The target is a minimum direct gap of 3.50 eV for Ba2ZrSnO6 (P4/mmm), with a tolerance of 0.04 eV. We vary the biaxial strain in the (110) plane and calculate each setting with PBEsol in SIESTA 5.4.2. Keep in mind that calculations can be run only at -2.4, -1.2, 0, +1.2 and +2.4 %, so the answer has to be one of these settings.

At 0 %, the first calculation gives 3.22 eV.

The value is below the target. With only one point we cannot tell the direction, so we try -2.4 % next and get 3.63 eV.

From the last two runs, a linear estimate gives about -1.6 %. At -1.2 %, the nearest available setting, the result is 3.42 eV.

This search finds no suitable setting. The results for -2.4 % and -1.2 % lie on opposite sides of 3.50 eV, and neither is within the tolerance. The nearer is -1.2 %, at 3.42 eV. If the result changes linearly between them, the target corresponds to about -1.7 %.